Here we have 16 crystals of three elements, and we want the one whose band gap is 6.6 eV, give or take 0.2 eV. The band gap of each candidate gets calculated with r2SCAN0 in VASP, one after the other. Just so it's clear where the structures come from, they had been relaxed with PBEsol beforehand, not with the method used for these values.

Each candidate comes with a known mean atomic mass:

| candidate | mean atomic mass (u) |
|---|---|
| ZnBeS2 (P-4m2) | 34.63 |
| TaAlO4 (P-4m2) | 45.32 |
| CsRb3Br4 (Pm-3m) | 88.62 |
| GaAlAs2 (P3m1) | 61.64 |
| Y3TaO7 (C222_1) | 50.88 |
| Si5GeN8 (Pm) | 23.22 |
| SrPbO2 (P4/mmm) | 81.70 |
| SrMg2Bi2 (P-3m1) | 110.84 |
| Mg3CdF8 (Pmmm) | 28.11 |
| MgCrO4 (Cmcm) | 23.38 |
| TiGeO3 (cubic perovskite) | 33.70 |
| Mg5SeS4 (R3m) | 32.87 |
| Ga3AsP2 (P3m1) | 57.67 |
| AlInP2 (P-4m2) | 50.94 |
| YNbO4 (Pmn2_1) | 40.97 |
| Zn3CdSe4 (P-43m) | 78.05 |

We can lean on earlier results here. For crystals of three elements, a higher mean atomic mass mostly comes with a smaller band gap. We start with SrPbO2, whose band gap comes out as 1.6 eV. Below the target. Next is Si5GeN8, whose mean atomic mass is lower at 23.22 u, giving 6.7 eV. That matches 6.6 eV, so the search ends here after two runs.